Finding the share of Zn replaced by Cu at which Zn4Te2SeS (Amm2) reaches a target distance to the site's neighbours

We look for the share of Zn replaced by Cu that brings the distance to the site's neighbours of Zn4Te2SeS (Amm2) to 2.5591 Å (tolerance 0.0040 Å), using PBE in VASP. Runs are possible only at 0, 6.25, 12.5 and 25 %.

At 6.25 %, the first result is 2.5011 Å. The result falls short of the target. With one run the direction is unknown, so the next run uses 12.5 %, which gives 2.4954 Å. The result moves further from the target, so we switch to the other side and run at 0 %. It yields 2.5588 Å. This lies within the tolerance, so the search ends after three runs.